Calculations with PBEsol in VASP were used to find the biaxial strain in the (001) plane at which the band gap of SiGeO4 (Cmmm) came to 2.90 eV, to within 0.03 eV. Runs were available for -2, -1, 0, +1 and +2 %, and only for these.

At 0 %, the starting point, the result was 3.04 eV. Since the result was too high and a single run gave no direction, a second run followed at −2 %. The result was 3.33 eV. The straight line through the last two points crossed the target at about +1.0 %. At +1 %, the nearest setting, the result was 2.91 eV. This lay close enough to 2.90 eV, and the search was ended after three runs.